## Which of the crystals that contain germanium has the heat capacity at 300 K we need

I went looking among 15 crystals that contain germanium for one with a heat capacity at 300 K of 24.52 J/(K·mol of atoms) (tolerance 0.30 J/(K·mol of atoms)), running VASP 6.6.1 with PBEsol on one candidate after another. From earlier calculations, the volume per atom of each candidate is already known:

| candidate | structure | volume per atom (Å³) |
|---|---|---|
| LiPd2Ge | Heusler | 13.4 |
| GeSnPb2 | P-4m2 | 34.8 |
| HfPtGe | half-Heusler | 18.9 |
| Si3GeC4 | P-43m | 10.7 |
| ZrHfGe2 | P4/mmm | 19.6 |
| CdGeO3 | R-3 | 11.4 |
| Si5Ge | I-4m2 | 20.4 |
| Be2GeSnP4 | I-4 | 18.4 |
| Li2AgGe | F-43m | 14.8 |
| Si5Ge | P3m1 | 20.4 |
| SiGe3C4 | P-43m | 11.5 |
| ZnGeN2 | R-3m | 9.5 |
| PtGe2 | fluorite | 18.0 |
| WGe3O8 | Immm | 10.1 |
| SiGe3 | P-4m2 | 22.0 |

Among crystals that contain germanium, a larger volume per atom has mostly gone with a higher heat capacity at 300 K in earlier results. I let that steer which candidate to try. I began with Si5Ge (P3m1) and found a heat capacity at 300 K of 20.52 J/(K·mol of atoms). That was too low. I tried GeSnPb2 next, with a volume per atom of 34.8 Å³, which is larger, and found 24.47 J/(K·mol of atoms). That makes this the crystal I was after, matching 24.52 J/(K·mol of atoms) closely enough.